The aim of this search is to find the biaxial strain in the (001) plane at which the band gap of Li4VInO6 (Cm) reaches 2.96 eV, within 0.01 eV. Each run is an LAK calculation in VASP. The crystal structures used here were relaxed beforehand with PBEsol. Only the settings -1, -0.5, 0, +0.5 and +1 % can be computed.

A first run is made at +0.5 %. It gives 2.93 eV. The value is too low. Since one run alone does not tell which direction raises it, a second run follows at 0 %, giving 2.89 eV. From the last two runs, a linear estimate puts the target at about +0.87 %. The run is made at +1 %, the nearest available setting, and gives 2.96 eV. With this result inside the tolerance, the workflow stops, having used three runs in total.